We want to find, among 11 crystals that contain titanium, one with a maximum zone-centre phonon frequency without LO shift of 277.6 cm⁻¹ (within 10.0 cm⁻¹). Each candidate is calculated in turn using GFN1-xTB in tblite 0.8.0. Each candidate's mean atomic mass is known beforehand and shown below.

```
candidate          mean atomic mass (u)
TiIr7 (Fm-3m)                    174.18
ZrTi5C2N2 (C2)                    38.26
Ti3MoN4 (Pmmm)                    36.95
TiWMo2Se8 (P-6m2)                 87.95
Ti5MoC6 (C2/m)                    33.95
Ti8CN7 (Cmmm)                     30.81
LiTi2Se4 (spinel)                 59.79
ZrTi3S8 (C222)                    40.94
TiMoS4 (Pm)                       45.34
Ti4CN3 (Pm-3m)                    30.69
Ti3CN2 (P-3m1)                    30.60
```

Earlier results for crystals that contain titanium suggest that a higher mean atomic mass usually goes with a lower maximum zone-centre phonon frequency without LO shift, and we use that to guide the choice.

Starting with Ti4CN3, the calculated maximum zone-centre phonon frequency without LO shift is 531.0 cm⁻¹.

The value is above the target. A crystal with a higher mean atomic mass is needed, so I took LiTi2Se4 (mean atomic mass of 59.79 u), and it gives 386.6 cm⁻¹.

Drawing a straight line through the last two points, the target corresponds to a mean atomic mass near 81.76 u. The nearest remaining crystal is TiWMo2Se8 (87.95 u), which gives 296.4 cm⁻¹.

Since the result is too high, I moved to a crystal with a higher mean atomic mass, namely TiIr7 (174.18 u), which gives 172.2 cm⁻¹.

So the search stops here without a hit. From what we have computed and the rule we followed, the mean atomic mass of the wanted crystal should lie between 87.95 u and 174.18 u. None of the remaining untried candidates lies there, and the nearest value we found was 296.4 cm⁻¹, for TiWMo2Se8.